At which biaxial strain in its plane does the film height of HfSe2 (single layer) reach 3.14 Å, within 0.01 Å? We answer this with SevenNet-0+D3(BJ) calculations in SevenNet. Calculations are available only at -0.8, 0, +0.8 and +1.6 %.

The search begins at +1.6 %, with a result of 3.12 Å.

The opening run at the edge of the range produced a value that is too low. With one side excluded, the search continues at +0.8 %, which yields 3.14 Å. No further adjustment is required, as this result meets the tolerance.